At which biaxial strain in the (001) plane does the density of Sn (I4_1/amd) reach 6.987 g/cm³, within 0.030 g/cm³? To answer this I ran calculations with PBEsol in the unnamed code. Please keep in mind that the runs are restricted to 0, +1.5, +3 and +4.5 %.

The starting point was +3 %, where the result was 7.040 g/cm³.
It is known that stretching a crystal usually lowers its density. As the value was too high, the next run used +4.5 %, and the result was 6.904 g/cm³.
The target of 6.987 g/cm³ falls between the results for the neighbouring settings +3 % and +4.5 %. Since neither result is within the tolerance, no setting qualifies. The best available is +3 %, with 7.040 g/cm³, and a linear estimate between the two results gives about +3.6 %.